# Picking a crystal by density of states near the Fermi level among crystals that contain aluminium

I wanted one of 10 crystals that contain aluminium with a density of states near the Fermi level of 0.50 states/eV per atom, within 0.01 states/eV per atom. The candidates were calculated one by one with HSE12s in the unnamed plane-wave code. These are the mean nearest-neighbour distance values from earlier calculations, one per candidate:

```
candidate    structure  mean nearest-neighbour distance (Å)
TiAl5             C2/m                               2.7619
V2Zn5Al           C222                               2.7219
Al3NiRh2        P4/mmm                               2.5244
Al2NiCu        Heusler                               2.5225
TiAl3       Cu3Au type                               2.7953
Al3NiAg2        P4/mmm                               2.6529
Al4Co2AgRu      I4/mmm                               2.4613
Al2NiRh        Heusler                               2.5290
Al5Ag             C2/m                               2.8554
Al4Co2RhRu      I4/mmm                               2.4886
```

Among crystals that contain aluminium, the earlier data show mean nearest-neighbour distance and density of states near the Fermi level mostly rising together: a larger mean nearest-neighbour distance usually means a higher density of states near the Fermi level. The choice of candidates follows that.

First up: Al3NiAg2, with a density of states near the Fermi level of 0.25 states/eV per atom. That's too low, so next is a crystal with a larger mean nearest-neighbour distance: TiAl3, at 2.7953 Å. It gives 0.49 states/eV per atom. TiAl3 comes out at 0.49 states/eV per atom, which is close enough to 0.50 states/eV per atom. The search took two runs.